Calculations with r2SCAN in VASP are used to determine the strain along [001] under uniaxial stress at which the mean nearest-neighbour distance of TaNbO5 (Pmn2_1) equals 1.888 Å, within a tolerance of 0.001 Å. Runs are available at -3, -1.5, 0, +1.5 and +3 % and at no other settings.

The run at -3 % serves as a starting point and gives 1.868 Å. The value obtained so far is too low. Since stretching a crystal usually moves its atoms apart, the next run uses -1.5 %, which gives 1.872 Å. From the last two runs, a linear estimate gives about +4.5 %. The next run is made at +3 %, the setting closest to it, with the result 1.888 Å. This agrees with the target of 1.888 Å within the tolerance, which concludes the search after three runs.